**Selecting a crystal by minimum optical phonon frequency among crystals with the half-Heusler structure**

This search looks among 13 crystals with the half-Heusler structure for a minimum optical phonon frequency of 137 cm⁻¹, within 3 cm⁻¹, calculating one candidate at a time with PET-OMAD-S in UPET. For the candidates, earlier calculations provide the bulk modulus listed here.

\begin{tabular}{lr}
\hline
candidate & bulk modulus (GPa) \\
\hline
ScPdSb & 101 \\
PtIrSi & 243 \\
LuPdSb & 90 \\
CaAuBi & 54 \\
HfPdPb & 112 \\
LiHgP & 60 \\
MgAgSn & 60 \\
CaAuSb & 62 \\
TiInAu & 121 \\
TiIrSb & 178 \\
CaAuAs & 68 \\
ZrCoBi & 123 \\
YPtBi & 91 \\
\hline
\end{tabular}

The choice is guided by earlier results for crystals with the half-Heusler structure: those with a higher bulk modulus mostly have a higher minimum optical phonon frequency. The first candidate is ZrCoBi, with a minimum optical phonon frequency of 178 cm⁻¹. Since the result is too high, CaAuBi is chosen for its lower bulk modulus (54 GPa). It gives 94 cm⁻¹. The last two results, joined by a straight line, suggest a bulk modulus near 89 GPa. Next is LuPdSb (90 GPa), the closest remaining, with 138 cm⁻¹. That value lies within the tolerance, and the search among crystals ends here after three runs.